We seek the strain along [100] under uniaxial stress at which the volume per atom of In4SeS5 (C2) equals 21.99 Å³ to within 0.01 Å³. The calculations use LDA as implemented in VASP 6.6.1. Runs are limited to -0.5, 0, +0.5 and +1 %, and no intermediate settings are available.

We begin at 0 %, which gives 22.02 Å³. So far the value is too high. It is known that stretching a crystal usually gives it more volume. The search therefore moves to −0.5 %, which gives 21.99 Å³. With this, the target of 21.99 Å³ is met within the tolerance, and the search stops here.